Here I looked for the share of Ni replaced by Ru that gives NiSi2 (fluorite) a density of states near the Fermi level of 0.36 states/eV per atom, allowing a deviation of 0.02 states/eV per atom. All runs used PBE+rVV10L in VASP 6.6.1. For the crystal structures, a relaxation with another method, PBEsol, was done first. Keep in mind that we can only run the calculations at 25, 50, 75 and 100 %, so the answer has to be one of those settings.

The first run, at 25 %, gives 0.22 states/eV per atom.

Starting at an extreme setting has a useful consequence here: the value was too low, so every remaining candidate lies on the same side. The next run used 75 % and returned 0.46 states/eV per atom.

A linear estimate from the last two runs suggests 54 %. I ran the nearest available setting, 50 %, and got 0.35 states/eV per atom.

This result is within the tolerance, which ends the search.